Runs with r2SCAN in GPAW 26.7.0 were used to locate the biaxial strain in the (0001) plane at which the mean nearest-neighbour distance of In2Ni3Au (P6/mmm) equals 2.5561 Å to within 0.0020 Å. Calculations can only be done at -2.4, -1.6, -0.8 and 0 %.

The first run is at -1.6 % and gives 2.5696 Å.

So far the value is too high. The next setting follows from the fact that stretching a crystal usually moves its atoms apart, which points to -2.4 %. Its result is 2.5569 Å. That meets the target within the tolerance, and the search ends there.